Biaxial strain in the (100) plane as a means of setting the density of Al3InP4 (Amm2)

This entry records the search for the biaxial strain in the (100) plane at which the density of Al3InP4 (Amm2) reaches 3.120 g/cm³, within 0.008 g/cm³. Each run is an OFR2 calculation performed in VASP. Calculations are available only at the following settings: -2, -1, 0, +1 and +2 %.

A first calculation at 0 % returns 3.080 g/cm³. So far the result is too low. It is known that stretching a crystal usually lowers its density. The search therefore moves to -1 %, which yields 3.121 g/cm³.

With this result inside the tolerance, the search is complete after two runs. If the runs are interpolated, a value of precisely 3.120 g/cm³ corresponds to a setting of approximately -0.98 %.